**Searching among crystals that contain aluminium for a given band gap**

Calculations with r2SCAN+rVV10 in VASP 6.6.1 are used to search 9 crystals that contain aluminium for one whose band gap comes to 1.796 eV, allowing a deviation of 0.200 eV, with one candidate calculated at a time. The crystal structures used in these calculations had previously been relaxed with r2SCAN.

For all candidates the mean atomic mass is known in advance, as the following table shows.

<table>
<tr><th>candidate</th><th>mean atomic mass (u)</th></tr>
<tr><td>LaLuAl2O6 (P4/mmm)</td><td>46.38</td></tr>
<tr><td>Al3In5N8 (P3m1)</td><td>47.94</td></tr>
<tr><td>La2ScAlO6 (C2/m)</td><td>44.58</td></tr>
<tr><td>AlPO4 (P6_422)</td><td>20.33</td></tr>
<tr><td>NaAlSi (P4/nmm)</td><td>26.02</td></tr>
<tr><td>Ti2AlCu (Pmmm)</td><td>46.57</td></tr>
<tr><td>AlGa (Pnma)</td><td>48.35</td></tr>
<tr><td>Zr2AlC (P6_3/mmc)</td><td>55.36</td></tr>
<tr><td>Al4Co2Pt (Cm)</td><td>60.12</td></tr>
</table>

The choice of candidates is guided by earlier results for crystals that contain aluminium, in which the band gap is mostly smaller where the mean atomic mass is higher.

For the first candidate, Ti2AlCu, the result is 0.000 eV. With the value too low, the next choice is La2ScAlO6, which has a lower mean atomic mass of 44.58 u and gives 4.460 eV. The result is too high, so a candidate with a higher mean atomic mass is needed, and LaLuAl2O6, at 46.38 u, gives 3.709 eV. After three runs, the search ends without a match. Taken together with the rule that guided the selection, the results so far place the wanted crystal at a mean atomic mass between 46.38 u and 46.57 u, yet none of the candidates still untried falls within that interval. The closest result obtained was that of Ti2AlCu, at 0.000 eV.